The search covers 14 crystals that contain potassium. Density is calculated successively with LDA in Quantum ESPRESSO until a value within 0.2 g/cm³ of 5.1 g/cm³ is found.

Known values of mean atomic mass for all candidates:

```
candidate           mean atomic mass (u)
K2SeO (P6_3mc)                      43.3
KLaSn2O6 (P4/mmm)                   51.1
KNbO3 (R3m)                         36.0
KCl (CsCl type)                     37.3
KCu2BN2 (I4/mmm)                    34.2
KNO3 (Pnma)                         20.2
KAlTe2 (I4/mcm)                     80.3
K2CdSe2O6 (R-3m)                    40.4
KYAl8 (C2/m)                        34.4
KLaTe2 (R-3m)                      108.3
KCuTe (P6_3/mmc)                    76.7
KVSO6 (P2_12_12_1)                  24.2
KF (rock salt)                      29.0
KAu5 (P6/mmm)                      170.7
```

Earlier results for crystals that contain potassium show that those with a higher mean atomic mass mostly have a higher density. This guides the choice of candidates. First calculated: KAu5, with a density of 14.1 g/cm³. Since the value is above the target, K2SeO is chosen for its lower mean atomic mass (43.3 u). Result: 3.2 g/cm³. Fitting a straight line to the last two points gives a mean atomic mass of about 65.5 u. KCuTe, at 76.7 u, is the nearest match left. It yields 4.8 g/cm³. A straight line through the last two results puts the target at a mean atomic mass of about 83.0 u. Of the candidates left, KAlTe2 comes nearest, at 80.3 u, and it gives 4.5 g/cm³. KAlTe2 does not follow the rule of thumb: its result lies further from the target. Mean atomic mass alone does not determine the outcome. Since the value is below the target, KLaTe2 is chosen for its higher mean atomic mass (108.3 u). Result: 5.0 g/cm³. The result matches 5.1 g/cm³, so this crystal is the one sought. The search ends after five runs.